This report follows a search among 10 crystals that contain silicon. The target is a band gap of 1.01 eV within 0.20 eV, and we calculate each candidate with G0W0@PBE in VASP. All structures have already been relaxed with PBE, and we use them as they are.

Each candidate comes with a known mean atomic mass, listed below.

<table>
<tr><th>candidate</th><th>structure</th><th>mean atomic mass (u)</th></tr>
<tr><td>SiO2</td><td>Fd-3m</td><td>20.03</td></tr>
<tr><td>ZrSiC2</td><td>P6_3mc</td><td>35.83</td></tr>
<tr><td>SiC7</td><td>P-43m</td><td>14.02</td></tr>
<tr><td>Si3GeC2S2O2</td><td>P1</td><td>27.70</td></tr>
<tr><td>MgSiP2</td><td>I-42d</td><td>28.58</td></tr>
<tr><td>SnSiO4</td><td>P-6m2</td><td>35.13</td></tr>
<tr><td>SnSiO4</td><td>I-4</td><td>35.13</td></tr>
<tr><td>SiGe</td><td>P2_1/m</td><td>50.36</td></tr>
<tr><td>Y2Si2O7</td><td>C2/m</td><td>31.45</td></tr>
<tr><td>CrSi2</td><td>P6_422</td><td>36.06</td></tr>
</table>

Among crystals that contain silicon, a higher mean atomic mass mostly goes with a smaller band gap, according to earlier results. The search uses this to pick candidates.

1. The first candidate is Y2Si2O7, and its band gap comes out at 6.87 eV.
2. To bring the value down, we take SiGe, a crystal with a higher mean atomic mass of 50.36 u. The result is 0.94 eV.

This crystal meets the criterion, and the search closes.